# Crystals of three elements screened by transverse speed of sound

This search goes through 15 crystals of three elements to find a transverse speed of sound of 4.423 km/s, within 0.060 km/s. One candidate is calculated at a time, using PET-OMat-S in UPET. For each candidate, the mean nearest-neighbour distance is already known from previous calculations. The table lists these values.

```
candidate          mean nearest-neighbour distance (Å)
TiWC (P3m1)                                       2.12
TaAl2Ni (I4/mmm)                                  2.76
Ga2AsP (Pmn2_1)                                   2.41
Al3Ga5C6 (Pm)                                     2.00
CdCoO2 (P4/mmm)                                   2.29
HfNbSi2 (Pmmm)                                    2.66
Nb2GaRh (Pmmm)                                    2.76
ThAsTe (P4/nmm)                                   3.12
MnCo3Ni (R3m)                                     2.47
HfVNi4 (Pmmn)                                     2.49
TaNbTe8 (P422)                                    2.88
GaNiCu (P3m1)                                     2.49
Co4Cu5Pt3 (Pmm2)                                  2.53
V3Ir4W (Imm2)                                     2.53
Ga5In3Sb8 (I-4m2)                                 2.74
```

The search relies on a trend seen in earlier results for crystals of three elements. Those with a larger mean nearest-neighbour distance mostly have a lower transverse speed of sound.

For a start, CdCoO2 is taken. Its transverse speed of sound is 2.673 km/s. That is too low, so the next candidate has a smaller mean nearest-neighbour distance: Al3Ga5C6, with 2.00 Å. It gives 4.459 km/s. With 4.459 km/s, Al3Ga5C6 meets the target. In total, two runs were made.